The task is to find the biaxial strain in the (001) plane at which ScNbSi2O8 (I-4m2) has a mean nearest-neighbour distance of 1.7219 Å. A result within 0.0010 Å counts. We use PBE in VASP 6.6.1. Keep in mind that we cannot pick any setting we like. Runs exist for 0, +1.2, +2.4 and +3.6 % and nothing else.

First try: 0 %. This gives 1.7137 Å. Physics tells us that stretching a crystal usually moves its atoms apart. The value is too low, so we step to +2.4 %. The result is 1.7293 Å. Draw a straight line through the last two runs. It reaches the target at about +1.3 %. The nearest available setting is +1.2 %. It gives 1.7215 Å. This is close enough to the target of 1.7219 Å. We stop here.